A wanted minimum optical phonon frequency sought among crystals of space group Cm

Calculations with PET-OMat-S in UPET 0.3.1 are made for one candidate at a time, to find which of 9 crystals of space group Cm has a minimum optical phonon frequency of 47.31 cm⁻¹ within 3.00 cm⁻¹. The table below lists the bulk modulus of the candidates as known from earlier calculations.

```
candidate,bulk modulus (GPa)
Hf3Nb3C2N4,261
TaNb3VN5,325
AlB3Bi2As2,76
VMoH,207
Ti3W3C5,222
TaNb2P3,191
ZrNb2MoN4,276
Si7Ge4Sn,72
Zr3Hf2MoN6,250
```

For crystals of space group Cm, a higher bulk modulus has mostly been found together with a higher minimum optical phonon frequency. The next candidate is chosen on this basis.

1. A minimum optical phonon frequency of 107.71 cm⁻¹ is obtained for the first candidate, Ti3W3C5.
2. Too high a value is obtained, so the search moves to a lower bulk modulus. For AlB3Bi2As2, with 76 GPa, the result is 49.21 cm⁻¹.

This crystal matches the target of 47.31 cm⁻¹, and the search is stopped.